Let's find the thickness of a film with (11-20) faces at which the mean nearest-neighbour distance of HfWCN (P3m1) hits 2.077 Å, within 0.002 Å. We use UPET with PET-OMAD-S for each run. The list of possible settings is short: 4.5, 5.9, 7.4 and 8.9 Å. Nothing outside that list can be run.

At 4.5 Å, our first calculation comes out at 2.067 Å. Since the first run sat at one end of the range and its value was already too low, there is only one direction left to go. So we move to 5.9 Å, which gives 2.077 Å. That falls within the tolerance, so we are done.